**The band gap of Al2GaInN4 (Cm) as a function of the biaxial strain in the (001) plane**

The question is at which biaxial strain in the (001) plane the band gap of Al2GaInN4 (Cm) reaches 1.724 eV, within 0.003 eV. Calculations with PBEsol+D3 in GPAW provide the answer. Before the calculations, the structures were relaxed with PBEsol. Only the settings -2, -1, 0, +1 and +2 % can be examined, as the runs are restricted to these values.

Starting at +2 %, the calculation gives 1.601 eV. With the first run placed at one end of the range of settings and its result too low, the remaining candidates all lay on one side, and the following run, at 0 %, gave 1.715 eV. Since the change was in the right direction but too small, a run at −2 % follows, which gives 1.742 eV. Drawing a straight line through the last two points suggests a setting of about −0.7 %. The calculation at −1 %, the nearest possible value, gives 1.731 eV. The neighbouring settings −1 % and 0 % enclose the target of 1.724 eV, yet both results miss it by more than the tolerance. The best available choice is therefore −1 %, which gives 1.731 eV. A straight line between the two results meets the target near −0.6 %.

The runs described above are listed in the following table in the order in which they were carried out.

| strain (%) | band gap (eV) |
|---|---|
| 2 | 1.601 |
| 0 | 1.715 |
| −2 | 1.742 |
| −1 | 1.731 |